This section determines the biaxial strain in the (0001) plane at which MgSnO3 (R3m) attains a minimum optical phonon frequency of 31.76 cm⁻¹, within 0.70 cm⁻¹, using rev-vdW-DF2 calculations carried out in VASP 6.6.1. Calculations are available at -2, -1, 0, +1 and +2 % and at no other settings.

We begin at -2 %, where the calculation yields 28.58 cm⁻¹. Too low a value from the first run, made at the end of the available range, leaves only one direction open. The next run therefore uses -1 % and gives 31.38 cm⁻¹. Since this falls within the tolerance, the search is complete.